Using VASP with PBEsol, runs at several values of the strain along [001] under uniaxial stress are made until the density of Zr2Hf3TiN6 (C2/m) is within 0.01 g/cm³ of 10.31 g/cm³. Runs are available only at the following settings: 0, +1.2, +2.4 and +3.6 %.

At +2.4 %, the starting point, the result is 10.37 g/cm³.

Going to +3.6 % is the natural next step, because the value is too high and stretching a crystal usually lowers its density. The run at +3.6 % gives 10.31 g/cm³. This result is close enough to the target of 10.31 g/cm³, and the search stops after two runs.